**Searching crystals of four elements for a target effective electron mass**

The target is an effective electron mass of 0.45 mₑ, within 0.02 mₑ. There are 13 crystals of four elements to choose from. Candidates are calculated one by one, using vdW-DF-C09 in SIESTA. The crystal structures were relaxed beforehand with PBEsol.

Each candidate's band gap comes from an earlier calculation. The table gathers these values.

```json
[
  {"candidate": "Cs3RbBa4I12 (Pm)", "band gap (eV)": 3.962},
  {"candidate": "Ta2Zn3CdN6 (C2)", "band gap (eV)": 1.478},
  {"candidate": "Li3TlH8N4 (I-4)", "band gap (eV)": 1.713},
  {"candidate": "ZnPbSb4O12 (P-31m)", "band gap (eV)": 1.840},
  {"candidate": "ZnGeSn2O6 (R3)", "band gap (eV)": 1.875},
  {"candidate": "Al2GaIn3N6 (P3m1)", "band gap (eV)": 0.666},
  {"candidate": "ScAlInN3 (C2/c)", "band gap (eV)": 1.951},
  {"candidate": "Cd6TeSe3S2 (Cm)", "band gap (eV)": 0.704},
  {"candidate": "ScAl3In2N6 (P3m1)", "band gap (eV)": 0.868},
  {"candidate": "LaLuMgO4 (I4mm)", "band gap (eV)": 2.908},
  {"candidate": "SrPbSb4O12 (P-31m)", "band gap (eV)": 2.423},
  {"candidate": "CaPbSb4O12 (P-31m)", "band gap (eV)": 2.447},
  {"candidate": "Y2ScInN4 (R3m)", "band gap (eV)": 0.777}
]
```

For crystals of four elements, earlier results link two properties. When the band gap is larger, the effective electron mass is mostly larger. The search follows this trend.

First comes Cs3RbBa4I12. Its result is 0.73 mₑ. The value is too high. The next crystal, LaLuMgO4, has a smaller band gap: 2.908 eV. It gives 0.57 mₑ. A linear estimate points to a band gap of roughly 2.118 eV. Of the remaining crystals, ScAlInN3 is closest, with 1.951 eV. The calculation gives 0.60 mₑ. ScAlInN3 shows the limits of the guide. Its result is further from the target. The band gap does not explain everything. The search goes on. Since the last result is too high, Ta2Zn3CdN6 is chosen next for its smaller band gap of 1.478 eV. The calculation gives 0.45 mₑ. This crystal meets the target of 0.45 mₑ. The search is complete.